Which of 13 crystals of space group P3m1 has a longitudinal speed of sound of 3.44 km/s, within 0.20 km/s? To find out, we calculate the longitudinal speed of sound with MACE-MPA-0 in MACE, one candidate at a time. Earlier calculations already give the mean nearest-neighbour distance of each candidate, as listed in the following table.

```
candidate    mean nearest-neighbour distance (Å)
MnCoTeSe                                    2.58
CdHgTeSe                                    2.76
TiVMoN3                                     2.10
CoCuAgIr                                    2.58
Ga2BP3                                      2.18
Co5Ru3                                      2.50
MnZnO2                                      2.03
AlGa2SbAs2                                  2.52
LiCrAsBr                                    2.62
Ga8Sb3As3P2                                 2.50
Si5GeSnC5                                   1.96
CoCuRu                                      2.53
In4SbAsN2                                   2.37
```

Earlier results for crystals of space group P3m1 show that those with a larger mean nearest-neighbour distance mostly have a lower longitudinal speed of sound. We used this to guide our choice of candidates.

1. We begin the search with MnZnO2 and obtain a longitudinal speed of sound of 5.54 km/s.
2. The result is above the target. Following the rule of thumb, we turn to a larger mean nearest-neighbour distance and try In4SbAsN2 (2.37 Å), which gives 3.51 km/s.

With this result the crystal meets the requirement, and the search stops.